How the strain along [111] under uniaxial stress can be chosen to give CsMgF3 (cubic perovskite) a set transverse strain

The question for CsMgF3 (cubic perovskite) is this: at which strain along [111] under uniaxial stress does its transverse strain come to -0.26 %, within 0.06 %? Calculations with PBE+D3(BJ) in VASP will tell us. We should keep in mind that runs are possible only at -3, -1.5, +1.5 and +3 %.

We begin at -1.5 %, where the calculation yields 0.31 %. To correct a value that is too high, we use the fact that a crystal that is stretched in one direction usually shrinks across it. It points to +1.5 % as the next setting, for which we find -0.28 %. That falls within the tolerance, so no further runs are needed, and the search is complete after two runs.